The task: among 10 crystals of two elements, find one with a minimum direct gap of 4.149 eV, within 0.100 eV. Each candidate is calculated in turn with revPBE+D3(BJ) in Quantum ESPRESSO 7.5. We start from earlier calculations. They give the following mean nearest-neighbour distance for the candidates.

| candidate | structure | mean nearest-neighbour distance (Å) |
|---|---|---|
| SrO | rock salt | 2.58 |
| CaO | rock salt | 2.39 |
| MgO | rock salt | 2.10 |
| CdSe | zinc blende | 2.64 |
| BaO | rock salt | 2.78 |
| ZnCl2 | P4_2/nmc | 2.29 |
| CuBr | rock salt | 2.63 |
| ZnS | P6_3mc | 2.31 |
| MgTe | zinc blende | 2.76 |
| Bi2Se3 | R-3m | 2.89 |

We can use a trend here. Earlier results for crystals of two elements show that the minimum direct gap is mostly smaller where the mean nearest-neighbour distance is larger. This points to the next candidate.

For SrO, the first candidate, the calculation gives 3.510 eV.

Below target, so the search turns to a smaller mean nearest-neighbour distance. CaO has 2.39 Å and gives 4.114 eV.

The result matches 4.149 eV within the tolerance. The search among the crystals stops here.